### Finding a crystal with a chosen band gap among crystals that contain chlorine

Among 11 crystals that contain chlorine, we search for one whose band gap is 2.6 eV within 0.3 eV. The candidates are calculated one by one with r2SCAN+D3(BJ), using GPAW.

Below are the candidates together with their known mean atomic mass.

| candidate | structure | mean atomic mass (u) |
|---|---|---|
| Bi2IClO2 | Pmn2_1 | 102 |
| HCl | Cmc2_1 | 18 |
| CuCl | zinc blende | 49 |
| Cd2BiCl | R3m | 117 |
| Cs2SnI4BrCl | I4mm | 112 |
| ZnCdBr2Cl2 | Cm | 68 |
| SbAsI3Cl3 | P3 | 85 |
| Li6IBrCl4 | Cmmm | 33 |
| SiGeAs2Cl2 | Pmm2 | 54 |
| MgCl2 | R-3m | 32 |
| Zn2BrCl3 | P3m1 | 53 |

In crystals that contain chlorine, as earlier results show, the band gap mostly decreases as the mean atomic mass becomes higher. This served as our guide in the search.

We start with Cs2SnI4BrCl, which gives 0.7 eV. Too low, so we move to a lower mean atomic mass. The candidate SbAsI3Cl3 has 85 u and gives 2.9 eV. Since this crystal meets the target, we stop here.